# Finding the share of Sc replaced by Ti at which ScRu (CsCl type) reaches a target Debye temperature

Which share of Sc replaced by Ti gives ScRu (CsCl type) a Debye temperature of 339 K, to within 7 K? This is determined by calculations with PET-OMAD-S in UPET. Runs are possible at 0, 25, 50, 75 and 100 % only.

A first calculation at 75 % yields 444 K. The value is too high, and a single point gives no direction. A second run at 25 % gives 364 K. The last two results, joined by a straight line, reach the target at about 9 %. At 0 %, the nearest available setting, the result is 336 K. This matches the target within tolerance. Three runs in total.

The runs are summarized below in the order in which they were performed.

```
share replaced (%),elastic Debye temperature (K)
75,444
25,364
0,336
```